# Finding the biaxial strain in the (001) plane that gives Ca3SiO (Imma) the wanted strain normal to the plane

So here's the problem: for Ca3SiO (Imma), what biaxial strain in the (001) plane gives a strain normal to the plane of -0.676 %, to within 0.080 %? We'll work it out with PET-OMAD-S calculations in UPET 0.3.1. The set of possible runs is limited to -2, -1, +1 and +2 %.

The first run, at -1 %, gives 0.515 %.
The current value is too high. It is known that a crystal that is stretched in a plane usually gets thinner across it. Following that, the next setting is +1 %, with a result of -0.460 %.
We moved in the right direction but fell short, so the next run is further on, at +2 %, giving -0.882 %.
Between +1 % and +2 % there is no other setting to try, and the target of -0.676 % lies between their results. Neither is within the tolerance. The best we have is +2 %, with -0.882 %. A straight-line interpolation suggests the target would sit near +1.5 %.